Suppose we need the volume per atom of NiPtSiGe (P2_1/m) to be 14.248 Å³, within 0.010 Å³. Calculations with PET-MAD-S 1.6 in UPET tell us which strain along [010] under uniaxial stress achieves this. Calculations are available only at the following settings: -1.5, 0, +1.5 and +3 %.

At -1.5 %, the first run gives 14.182 Å³.

With the result too low, we can rely on a simple physical fact: stretching a crystal usually gives it more volume. The setting that this suggests next is +1.5 %, and it gives 14.324 Å³.

Drawing a straight line through the two most recent results, the target lies at roughly -0.1 %. At the nearest setting, 0 %, the result is 14.251 Å³.

This is close enough to 14.248 Å³ to end the search, which took three runs in total.